**Locating the biaxial strain in the (001) plane at which Ag2PbO2 (C2/c) reaches the wanted minimum direct gap**

We look for the biaxial strain in the (001) plane that gives Ag2PbO2 (C2/c) a minimum direct gap of 3.159 eV, to within 0.010 eV, using GLLB-SC in GPAW. Before these calculations, another method, r2SCAN, relaxes the crystal structures. The setup allows runs at -4.5, -3, -1.5 and 0 % and at no other settings.

Starting point −3 %. Result: 3.057 eV.

Below target, direction unknown. Second run at 0 %: 3.183 eV.

We narrow in between −3 % and 0 % with a run at −1.5 %, which yields 3.124 eV.

Between the neighbouring settings −1.5 % and 0 %, the result passes 3.159 eV, but neither run lands within the tolerance. The closest setting is 0 % with 3.183 eV. A linear estimate places the target at roughly −0.6 %.